Finding the share of Ge replaced by Si that gives AlGaGeO5 (Pc) a chosen formation energy

For AlGaGeO5 (Pc), which share of Ge replaced by Si gives a formation energy of −2.14 eV/atom? Within 0.02 eV/atom is close enough. Calculations with PBE in VASP 6.6.1 will tell. Only a fixed set of settings is allowed: 0, 25, 50, 75 and 100 %.

At 25 %, the starting point, the value is −2.24 eV/atom. That is too low. One run cannot show which way to go, so we try a second setting, at 50 %. It gives −2.35 eV/atom.

A linear estimate from the last two points puts the target near 2 %. We run at 0 %, the closest setting on offer, and get −2.14 eV/atom. The target is met, so the search finishes.